## Which pressure gives NaZnHCl2 (Pmmm) the minimum direct gap we want

So for NaZnHCl2 (Pmmm), we're looking for the pressure where the minimum direct gap comes out at 3.219 eV, within 0.002 eV. The runs are LDA (VWN), done in FLEUR MaX-R8.1. The structures weren't relaxed with the same method. That was done beforehand with PBE. Runs are possible at 0, 5, 10, 15 and 20 GPa. That's the full list.

We start at 0 GPa. That gives 3.073 eV. The first run used the extreme setting. Its value came out too low. That leaves one direction. We try 5 GPa and get 3.161 eV. Draw a straight line through the last two runs. It hits the target at about 8.3 GPa. The nearest setting we can use is 10 GPa. There we get 3.201 eV.

Still short of the target. We go further, to 20 GPa. There it's 3.223 eV. The target is caught between 10 GPa and 20 GPa. We go to 15 GPa, between the two, and get 3.219 eV. That is close enough to 3.219 eV. The search is done after five runs.